Candidates: 11 crystals that contain titanium. Target: a mean nearest-neighbour distance of 1.9846 Å, within 0.0300 Å. Method r2SCAN, code unnamed, one candidate per run.

For all candidates, the mean atomic mass is known beforehand:

| candidate | structure | mean atomic mass (u) |
|---|---|---|
| HfTi3O8 | P-4m2 | 37.5 |
| TiNbSi | P3m1 | 56.3 |
| PbTiO3 | P4mm | 60.6 |
| ZrTiN2 | P-6m2 | 41.8 |
| ZrTi3Si4Ge4 | C222 | 53.1 |
| TiC3O8 | C2 | 17.7 |
| TiPdSi2 | Pmmm | 52.6 |
| La2TiZnO6 | Fm-3m | 48.7 |
| Zr2Ti2Al3Ga | P2/m | 53.6 |
| TiVWSi6 | P2 | 50.1 |
| TiIr2Mo5 | P-4m2 | 114.0 |

For crystals that contain titanium, previous results link a higher mean atomic mass to a larger mean nearest-neighbour distance in most cases, which informs the next choice.

Run 1 is TiIr2Mo5. Its mean nearest-neighbour distance is 2.5352 Å. The value is above the target, so PbTiO3 comes next. Its mean atomic mass, 60.6 u, is lower, and its result is 1.9822 Å. With 1.9822 Å, PbTiO3 meets the target after two runs.